For CdTe (zinc blende), a volume per atom of 34.72 Å³ is targeted, with a tolerance of 0.05 Å³. The biaxial strain in the plane normal to [111] is varied, and each setting is calculated with r2SCAN in the unnamed plane-wave code. The available runs cover the settings -2.5, -2.08, -1.67, -1.25, -0.83, -0.42 and 0 %. No other setting can be run.

The first run, at 0 %, gives 35.25 Å³. It is known that stretching a crystal usually gives it more volume. With the current value too high, this fixes the side on which the next setting lies. The run at -1.25 % gave 34.73 Å³. This value is within the tolerance. The search ends after two runs.